## Targeting a given elastic constant C12 within crystals that contain silicon

Calculations with MACE-MPA-0 in MACE were performed for one candidate at a time, to identify which of 8 crystals that contain silicon has an elastic constant C12 of 162 GPa within 5 GPa. For each candidate, the volume per atom is available from earlier calculations and is given in the following table.

```
candidate	volume per atom (Å³)
WMoSiC (P3m1)	12.474
Ti3Co3Si2Ge (P-62m)	13.279
Co3PdSi4 (R3)	11.531
SiGe6Sn3 (R3m)	26.401
HfTiSiGeO8 (I-4m2)	10.908
SiSn2Pb (R3m)	32.752
Ni2RuSi (Heusler)	11.875
SrSi2 (I4/mmm)	28.129
```

For crystals that contain silicon, earlier results indicate that the elastic constant C12 tends to be lower when the volume per atom is larger. This was used to select the next candidate.

Starting with SiSn2Pb, the elastic constant C12 comes out as 32 GPa. The value lies below the target. Ti3Co3Si2Ge, whose volume per atom is smaller at 13.279 Å³, was calculated next and gives 120 GPa. To raise the result, a candidate with a smaller volume per atom was selected: HfTiSiGeO8, with 10.908 Å³. It gives 169 GPa. Connecting the last two results by a straight line gives a volume per atom of about 11.247 Å³ for the target. The next candidate, Co3PdSi4 (11.531 Å³), gives 161 GPa. This crystal is the one sought, and the search ends after four runs.